At what biaxial strain in the (001) plane does the strain normal to the plane of Si2Ge3Sn (I-4m2) reach 0.66 %, within 0.10 %? We answer this with LDA calculations in GPAW 26.7.0. Runs are limited to -1.5, -0.75, +0.75 and +1.5 %, and no intermediate settings are available.

We begin at +0.75 %, which gives -0.63 %. So far the value is too low. It is known that a crystal that is stretched in a plane usually gets thinner across it. The search therefore moves to -0.75 %, which gives 0.62 %. The target value is thus reached within the tolerance, and the search ends at this point.